A target maximum atomic spin moment among crystals of space group P-4m2

For 10 crystals of space group P-4m2, the maximum atomic spin moment is calculated with PBEsol in the unnamed plane-wave code, candidate by candidate, until one reaches 1.7 μB within 0.3 μB.

For each candidate, the volume per atom is already known from earlier calculations:

| candidate | volume per atom (Å³) |
|---|---|
| La2MnCoPb2 | 24.88 |
| Gd2MnCoPb2 | 22.63 |
| V3C2F | 9.95 |
| V2AgSb3 | 19.09 |
| NaCr3N | 12.57 |
| In2Co3Ni3C2 | 11.00 |
| ZnCoO2 | 11.42 |
| Cr3AgN | 11.78 |
| RbAlCuN2 | 16.52 |
| Gd2O3 | 15.89 |

Among crystals of space group P-4m2, a larger volume per atom mostly goes with a larger maximum atomic spin moment, according to earlier results. This guides the choice of candidates. First calculated is La2MnCoPb2. Its maximum atomic spin moment comes out as 3.5 μB. The result lies above the target. Next is Gd2MnCoPb2, whose volume per atom of 22.63 Å³ is smaller, and the calculation gives 7.0 μB. The result for Gd2MnCoPb2 moved away from the target, against the rule of thumb, so volume per atom is not all that counts. The search continues. Since the value is above the target, a crystal with a smaller volume per atom is chosen next. This is Cr3AgN, at 11.78 Å³, and it gives 1.8 μB. This crystal meets the target of 1.7 μB, found after three runs.